The density of Ti5Al2C3 (R-3m) as a function of biaxial strain in the (0001) plane

For Ti5Al2C3 (R-3m) I wanted the biaxial strain in the (0001) plane at which the density reaches 3.988 g/cm³, within 0.008 g/cm³. I searched for it with MACE-MPA-0 calculations in MACE. The available settings are 0, +1, +2 and +3 %. No runs are possible between or beyond these values.

My first run was at 0 %. It gave 4.154 g/cm³. The current value is too high. Stretching a crystal usually lowers its density, so I chose +2 % as the next setting. It gave 4.040 g/cm³.

A straight line through the last two runs reaches the target at about +2.9 %. The nearest setting available is +3 %, and it gave 3.988 g/cm³. Since this lies within the tolerance, no further runs were needed. The search took three runs in total.